The aim is to find, among 9 crystals that contain tellurium, one with an elastic constant C12 of 66 GPa, within 1 GPa. Candidates are calculated one after the other with Stillinger-Weber in LAMMPS 22 Jul 2025.

From earlier calculations, the volume per atom is known for each candidate. The values are:

| candidate | structure | volume per atom (Å³) |
|---|---|---|
| ZnCdHgTe3 | P3m1 | 31.9 |
| Zn5Te4S | R3m | 26.5 |
| Zn3Cd2HgTe6 | P3m1 | 31.0 |
| Zn5CdTe5Se | P3m1 | 28.2 |
| Hg2TeSe | P3m1 | 30.8 |
| Cd4HgTe4Se | R3m | 32.6 |
| ZnCd4TeS4 | I-4m2 | 25.3 |
| Zn2Cd2TeS3 | P3m1 | 24.2 |
| Zn5Te4Se | R3m | 27.2 |

Previous results on crystals that contain tellurium indicate that the elastic constant C12 is mostly lower when the volume per atom is larger. This trend directs the search.

1. First, Hg2TeSe is calculated. Result: 37 GPa.
2. Below target, so the next candidate is ZnCd4TeS4, with a smaller volume per atom of 25.3 Å³. It gives 34 GPa.
3. The result for ZnCd4TeS4 moved away from the target, against the rule of thumb. The volume per atom alone does not decide the outcome. The search continues. Since the value is below the target, the search moves to a smaller volume per atom. Zn2Cd2TeS3, at 24.2 Å³, yields 66 GPa.

The search ends with this crystal.